Which of the films that contain gallium has the wanted electron affinity

Here is how I searched 12 films that contain gallium for an electron affinity of 3.62 eV, within 0.03 eV. The runs used PBE0@PBE in GPAW 26.7.0, one candidate at a time. I didn't relax the structures with the method used here. They had been relaxed with r2SCAN beforehand.

Earlier calculations give the band gap for each candidate:

\begin{tabular}{lrrr}
\hline
candidate & crystal structure & film & band gap (eV) \\
\hline
AlGa4InN6(010) & Cm & 14.7 Å & 3.6 \\
AlGaInAs3(010) & Imm2 & 10.3 Å & 2.1 \\
GaInP2(11-20) & R3m & 4.0 Å & 3.3 \\
AlGaIn2P4(010) & Cm & 4.0 Å & 3.4 \\
Al2GaInN4(100) & I-4 & 4.5 Å & 2.5 \\
GaAs(0001) & R-3m & 6.7 Å & 2.1 \\
AlGaInN3(100) & P2\_1 & 9.8 Å & 3.2 \\
Ga3AlN4(010) & Cm & 6.3 Å & 4.0 \\
Ga2SeS(100) & Pmn2\_1 & 9.3 Å & 2.5 \\
Al2GaSb2As(010) & Imm2 & 19.1 Å & 1.8 \\
GaB2As3(100) & Imm2 & 7.2 Å & 1.9 \\
Al2GaAs3(11-20) & P3m1 & 4.0 Å & 3.3 \\
\hline
\end{tabular}

For films that contain gallium, earlier results show a clear trend. A larger band gap usually means a smaller electron affinity. So I picked candidates with that in mind. First up was GaB2As3(100). The result was 3.90 eV. That is too high, so I picked a crystal with a larger band gap: Al2GaInN4(100), at 2.5 eV. It gave 2.97 eV. The value was too low, so the next candidate needed a smaller band gap. AlGaInAs3(010) has 2.1 eV. Its result was 3.63 eV. That matches 3.62 eV within the tolerance. This is the one. It took three runs.